I look for the pressure that gives NaCNO (R3m) a density of 2.184 g/cm³, within 0.020 g/cm³. Method: r2SCAN, run in VASP. I have no settings other than 0, 2, 4 and 8 GPa to work with.

I start at 0 GPa. It gives 1.956 g/cm³.
Current result: too low. Because pressure raises the density, the next setting is 4 GPa. It gives 2.182 g/cm³.
This result is within the tolerance, so no further runs are needed.